### Picking a crystal by minimum direct gap from crystals that contain phosphorus

Among 11 crystals that contain phosphorus, I want the one whose minimum direct gap comes to 1.3 eV within 0.1 eV. The minimum direct gap is calculated with HSE06 in VASP, candidate by candidate. Structure relaxation was done earlier, with PBEsol.

For all candidates the mean atomic mass is known beforehand, as listed here:

```
candidate,mean atomic mass (u)
Al4InP5 (R3m),37.8
Al2InAsP2 (P3m1),50.9
GaInP2 (R3m),61.6
Al2GaSb2P (Imm2),66.4
AlGaAsP (Pmm2),50.7
Ba2LaPO6 (Fm-3m),54.1
AlInSbP (Pmm2),73.6
PdP2 (C2/c),56.1
Li2BiPO6 (R3),35.0
Bi4PClO4 (C2/m),96.6
CdSnBiP (R3m),117.8
```

Earlier results for crystals that contain phosphorus show that those with a higher mean atomic mass mostly have a smaller minimum direct gap. I use this to choose the next candidate.

I begin with Bi4PClO4 and get 0.9 eV. The result is too low. Next is AlInSbP, with a mean atomic mass of 73.6 u, which is lower. It gives 0.9 eV. That is below the target. I move to a lower mean atomic mass and take Al2GaSb2P (66.4 u), which gives 1.3 eV. That is the one. I stop here.